Matching a target band gap within crystals that contain yttrium

Looking among 10 crystals that contain yttrium for a band gap of 2.724 eV within 0.100 eV. Band gap is calculated for one candidate at a time, with PBE in the unnamed plane-wave code.

The table gives the mean nearest-neighbour distance of each candidate, taken from earlier calculations.

| candidate | structure | mean nearest-neighbour distance (Å) |
|---|---|---|
| Y4NiPt3Sb4 | P-43m | 2.8097 |
| YAl2 | cubic Laves | 2.9447 |
| La2Y2Sc2O9 | P3m1 | 2.2465 |
| YAl2BiO6 | I-42m | 2.0072 |
| Y3GaO6 | R3 | 2.1142 |
| Y4AlGaN6 | Cm | 2.0729 |
| YHg | CsCl type | 3.2289 |
| LiY6Sc | P-6m2 | 3.4378 |
| GdYAs2 | R-3m | 2.9254 |
| CaLiY6 | P-6m2 | 3.5401 |

Among crystals that contain yttrium, a larger mean nearest-neighbour distance has mostly gone with a smaller band gap in earlier results. The choice follows this.

Run 1 is GdYAs2, with band gap at 0.000 eV. That is too low, so the next candidate has a smaller mean nearest-neighbour distance: YAl2BiO6, with 2.0072 Å. It gives 2.704 eV. That meets the target. The search ends with this crystal after two runs.